## Crystals of three elements: picking a crystal with the desired density

The target is a density of 8.0 g/cm³, with a tolerance of 0.2 g/cm³, among 13 crystals of three elements. Each candidate is calculated separately with PBE+D3(BJ) in VASP 6.6.1. Every candidate has a known mean atomic mass, shown in the following table.

| candidate | mean atomic mass (u) |
|---|---|
| GaSbBr (P-3m1) | 90.5 |
| Hf2TeSe3 (P2_1/m) | 120.2 |
| PtSeS (P1) | 102.0 |
| CuAuBr2 (P-4m2) | 105.1 |
| Ga2SiTe (P3m1) | 73.8 |
| NbBiCl (R3m) | 112.4 |
| TaWS4 (R3m) | 82.2 |
| ScAgCl4 (P2/m) | 49.1 |
| Sn2Te3Se (Cm) | 116.5 |
| W3Se2S4 (Cm) | 93.1 |
| LiTi3S6 (P-3m1) | 34.3 |
| Pt3Te5Se (R3) | 144.7 |
| MgSn3O4 (Amm2) | 55.6 |

The choice follows a trend seen in earlier results for crystals of three elements: those with a higher mean atomic mass mostly have a higher density as well.

For CuAuBr2, the first candidate, the result is 7.6 g/cm³.

The last result lies below the target. Going to a higher mean atomic mass, the choice is NbBiCl with 112.4 u, giving 8.0 g/cm³.

That result is within the tolerance of the target, so this is the crystal the search was after.